**Which thickness of a film with (100) faces gives ZrSiO4 (I-4m2) the wanted mean nearest-neighbour distance**

This search looks for the thickness of a film with (100) faces that gives ZrSiO4 (I-4m2) a mean nearest-neighbour distance of 1.8127 Å, within 0.0020 Å. Each run is a calculation with PBEsol in Quantum ESPRESSO. The calculations could be run only at 3.7, 5.6, 7.4 and 9.3 Å.

The search begins at 5.6 Å, which gives 1.7652 Å. The result lies below the target. A second run, at 3.7 Å, is needed to find the direction. It yields 1.7637 Å. The last step went the wrong way. So the next run is at 7.4 Å, on the other side. It gives 1.7982 Å. That was the right direction, just too short a step. So we push on to 9.3 Å. The result is 1.8121 Å. This result is close enough to the target of 1.8127 Å. The search is over after four runs.